# A search of crystals of three elements for a specified basal-plane phonon-limited resistivity at 300 K

We screen 15 crystals of three elements for a basal-plane phonon-limited resistivity at 300 K of 30.13 μΩ cm, allowing 2.00 μΩ cm, with sequential r2SCAN calculations in the unnamed code. We list the Drude plasma energy of all candidates, taken from earlier calculations, in the table below.

\begin{tabular}{lrr}
\hline
candidate & structure & Drude plasma energy (eV) \\
\hline
Al3RhRu2 & P4/mmm & 6.479 \\
Ti3Cu2Mo & P-3m1 & 3.748 \\
ZrNi2Si2 & I4/mmm & 5.357 \\
Al3RhIr2 & P4/mmm & 4.284 \\
TiVAs & P4/nmm & 2.938 \\
Ti3MoSi2 & P-3m1 & 3.444 \\
TiVN & P4/nmm & 4.832 \\
Al3Ni2Rh & P4/mmm & 5.798 \\
Ti3CN2 & P-3m1 & 6.561 \\
Sc2ZrN3 & P-3m1 & 4.913 \\
Sc2TiN3 & P-3m1 & 4.399 \\
Ti3MoGe2 & P-3m1 & 3.440 \\
Zr3CN2 & P-3m1 & 7.136 \\
NbNi2Si2 & I4/mmm & 3.641 \\
Hf3CN2 & P-3m1 & 7.511 \\
\hline
\end{tabular}

The choice of candidates follows a trend seen in earlier results for crystals of three elements. In these, a higher Drude plasma energy usually comes with a lower basal-plane phonon-limited resistivity at 300 K.

For Al3Ni2Rh, the first candidate, the calculation gives 8.30 μΩ cm. To bring the value up, we move to Sc2TiN3, which has a lower Drude plasma energy (4.399 eV). Its result is 19.76 μΩ cm. A linear estimate from the last two results places the target near a Drude plasma energy of 3.133 eV. The nearest remaining candidate, TiVAs with 2.938 eV, yields 29.70 μΩ cm. The value matches the target of 30.13 μΩ cm within the tolerance, so this crystal ends the search after three runs.